For MoTeSe (R3m), the density depends on the biaxial strain in the (0001) plane. The aim is a density of 7.771 g/cm³, within 0.020 g/cm³. We calculate it with PET-OMat-S+D3(BJ) in UPET 0.3.1. Runs are possible at -1, 0, +1 and +2 %, and at no other setting.

The first run, at 0 %, gives 7.673 g/cm³.

So far the result is too low. It is known that stretching a crystal usually lowers its density. The search therefore moves to -1 %. The value there is 7.765 g/cm³. That value falls within the tolerance, and the search stops here.